### Search over strain along [0001] under uniaxial stress for a chosen uniaxial stress of Ga4InSbP4 (R3m)

Search over strain along [0001] under uniaxial stress for Ga4InSbP4 (R3m): the uniaxial stress should come to -0.7 GPa within 0.1 GPa. Calculations: PBEsol, VASP. Calculations can be done at -1, -0.5, +0.5 and +1 % only.

The first run, at +0.5 %, gives 0.7 GPa. So far the result is too high. Because more stretching needs more tensile stress, the search moves to -0.5 %. The result there is -0.7 GPa. That lies close enough to the target of -0.7 GPa, and the search stops here after two runs.